**Matching a target volume per atom within crystals that contain titanium**

I look for a volume per atom of 19.117 Å³, within 0.300 Å³, among 11 crystals that contain titanium. Each candidate is calculated separately with PBEsol in VASP.

I already have the mean atomic mass for each candidate. It is listed here:

| candidate | structure | mean atomic mass (u) |
|---|---|---|
| TiNb2C3 | Immm | 45.0 |
| Eu2TiSnO6 | P4/mmm | 56.6 |
| Ti2Pd | P4/nmm | 67.4 |
| TiH2 | rutile | 16.6 |
| TiHg2Se4 | I-4 | 109.3 |
| TiNiSi | Pnma | 44.9 |
| HfTiSn2O8 | C2/m | 49.3 |
| Zr3TiO8 | C222 | 37.5 |
| ZrHf2TiS8 | P-42m | 62.7 |
| Pr2TiCoO6 | Fm-3m | 48.5 |
| Ti2SiSnO8 | I-4m2 | 30.9 |

For crystals that contain titanium, I know from earlier results that the volume per atom is mostly larger when the mean atomic mass is higher. I pick candidates accordingly.

Starting with Zr3TiO8: 13.492 Å³.

Too low a result was obtained, and the next candidate, ZrHf2TiS8, was picked for its higher mean atomic mass of 62.7 u. Its result is 19.291 Å³.

That is the crystal sought. I needed two runs to find it.